## Screening films that contain titanium by net spin moment per atom

Among 9 films that contain titanium, one with a net spin moment per atom of 0.18 μB is sought. The tolerance is 0.03 μB. Candidates are calculated one after the other with PBE in GPAW 26.7.0. Relaxation of the structures was done first, with PBEsol. Earlier calculations give the density of states near the Fermi level of each candidate. The table lists them.

| candidate | crystal structure | film | DOS within 0.2 eV of the Fermi level (states/eV per atom) |
|---|---|---|---|
| Ti3BSe2(100) | – | 10 Å, B at the surface | 0.69 |
| Ti4CuSi3(100) | – | 13 Å, Cu at the surface | 0.66 |
| Mg2TiAl3Cu2(001) | – | 14 Å, Ti at the surface | 0.53 |
| TiAlCuIr(110) | – | 8 Å, Ti at the surface | 0.62 |
| TiCo3(111) | Cu3Au type | 4.1 Å | 1.15 |
| Ti2Co3Pt(110) | – | 12 Å, Pt at the surface | 0.81 |
| TiFeRh2(110) | – | 8 Å, Ti at the surface | 1.01 |
| TiWMoSi6(001) | – | 10 Å, Ti at the surface | 0.58 |
| Ti3Nb3Se2O10(100) | – | 10 Å, Se at the surface | 0.50 |

Earlier results for films that contain titanium show a trend. Those with a higher density of states near the Fermi level mostly have a larger net spin moment per atom. This guides the choice. The rule applies only to films that contain titanium.

Ti3Nb3Se2O10(100) is calculated first. Its net spin moment per atom is 0.06 μB. Too low. The next pick is TiAlCuIr(110), whose density of states near the Fermi level is higher, at 0.62 states/eV per atom. The result is 0.02 μB. For TiAlCuIr(110), the value went the wrong way. The rule of thumb failed here. The density of states near the Fermi level alone does not decide. The search continues. To raise the value, Ti3BSe2(100) is calculated (density of states near the Fermi level 0.69 states/eV per atom, higher): 0.09 μB. A straight line through the last two results puts the target at a density of states near the Fermi level of about 0.78 states/eV per atom. Of the remaining candidates, Ti2Co3Pt(110) comes nearest, at 0.81 states/eV per atom. It gives 0.19 μB. The match is found. The search ends here, after four runs.